Searching films that contain antimony for a given ionisation energy

The task is to find, among 11 films that contain antimony, a crystal with an ionisation energy of 5.091 eV within 0.020 eV. We use MS2 in VASP and treat the candidates one by one. The geometries rest on PBEsol, with which we relax each crystal before the calculations reported here. The starting point is the band gap of each candidate, which earlier calculations supply as follows.

```
candidate          crystal structure                    film  band gap (eV)
LiSbTe2(11-20)                  R-3m                   8.5 Å          0.683
NaSbTe2(11-20)                  R-3m                  10.9 Å          0.586
AlSb(10-10)                 wurtzite                  11.3 Å          1.278
AlIn2SbAs2(11-20)               P3m1                   8.7 Å          1.151
InAlSb2(11-20)                   R3m                   4.5 Å          1.439
Ge15Sb2N18(0001)                   –  8 Å, Sb at the surface          0.839
Sb4Te5Se(010)                   C2/m                   8.5 Å          0.692
Al6SbAs3P2(010)                   Cm                  18.1 Å          0.961
Al2SbAs(11-20)                  P3m1                  10.4 Å          1.277
In3SbAsP(11-20)                 P3m1                   6.5 Å          0.418
GaInSb2(11-20)                   R3m                   8.9 Å          0.729
```

Earlier results for films that contain antimony show that those with a larger band gap mostly have a higher ionisation energy. This guides the choice of candidates.

We take GaInSb2(11-20) first and obtain an ionisation energy of 4.683 eV.

This result is too low, so we turn to a crystal with a larger band gap: AlSb(10-10), whose band gap is 1.278 eV. It gives 5.094 eV.

With this crystal the search reaches its goal. It takes two runs in all.